For Rb2AgBiCl6 (P4/mmm), the question is which pressure yields a lattice parameter c of 10.435 Å within 0.050 Å. Calculations with PET-MAD-S 1.6, carried out in UPET, provide the answer. No settings other than 0, 2, 4 and 8 GPa were considered in the runs.

We begin at 0 GPa, where the calculation yields 11.074 Å.
The current value is too high, and the physics offers a clear guide here: pressure usually shortens the lattice parameters. Following this, the search turns to 4 GPa, where the value is 10.458 Å.
This meets the target of 10.435 Å within the tolerance, which concludes the search after two runs.